Target: a density of 6.838 g/cm³, within 0.100 g/cm³. The candidates are 10 crystals of space group P3m1 that contain lead. We run PBEsol calculations in GPAW, one crystal after another.

Each candidate comes with a known mean atomic mass, shown here.

| candidate | mean atomic mass (u) |
|---|---|
| Si3Ge5Pb3C | 90.1 |
| GePb | 139.9 |
| Ge7SnPb4 | 121.3 |
| Ge3Sn2Pb7 | 158.8 |
| Hg5PbS6 | 116.9 |
| HgPbTeS | 141.9 |
| Hg2PbTe2S | 149.3 |
| Ge5PbC6 | 53.5 |
| Ge2SnPb5C4 | 112.3 |
| Zr5Ge3PbC3 | 76.4 |

For crystals of space group P3m1 that contain lead, earlier results link mean atomic mass and density. A higher mean atomic mass usually means a higher density. The choice follows that link. We start with Ge3Sn2Pb7. The result is 7.602 g/cm³. Since the value is too high, we look for a lower mean atomic mass. Ge7SnPb4 has 121.3 u. It gives 6.874 g/cm³. This crystal matches the target within the tolerance. The search is done.